Using PET-OMAD-S in UPET, we look for the strain along [11-20] under uniaxial stress that brings the uniaxial stress of LaH2F (P6/mmm) to -0.897 GPa, within 0.200 GPa. You may choose only among -2, -1, +1 and +2 %, since no other settings can be run.

The first run, at +1 %, gives 0.698 GPa. To correct a value that is too high, we use the fact that more stretching needs more tensile stress. This leads to -2 %, and the run gives -1.679 GPa. From the last two runs, a linear estimate gives about -1.0 %. The run at -1 %, the nearest setting available, yields -0.847 GPa. Since this is close enough to -0.897 GPa, the search is complete.